Sought: a crystal among 8 crystals of space group P4/nmm that contain oxygen with a band gap of 1.39 eV, to within 0.10 eV. Calculations use WC in Quantum ESPRESSO, one candidate after another. The calculations start from structures already relaxed with PBEsol.

Known for all candidates is the mean atomic mass, listed here:

```
candidate    mean atomic mass (u)
Na2GaH4ClO4                  18.3
Na2BH4ClO4                   13.4
ReMoO6                       47.3
Na2AlH4ClO4                  14.7
LaCuSO                       62.6
Na2ScH4ClO4                  16.2
Na2InH4ClO4                  22.0
LaCuSeO                      74.4
```

Within crystals of space group P4/nmm that contain oxygen, mean atomic mass and band gap mostly move in opposite directions in earlier results, with a higher mean atomic mass giving a smaller band gap. This guides which candidate comes next.

1. Na2AlH4ClO4 comes first. Its band gap is 4.53 eV.
2. That lies above the target. Choosing a higher mean atomic mass leads to LaCuSO, at 62.6 u, which gives 1.57 eV.
3. The result is too high. Next is LaCuSeO, whose mean atomic mass is higher at 74.4 u, and it gives 1.46 eV.

It is therefore the crystal that was sought, and no further candidates need checking.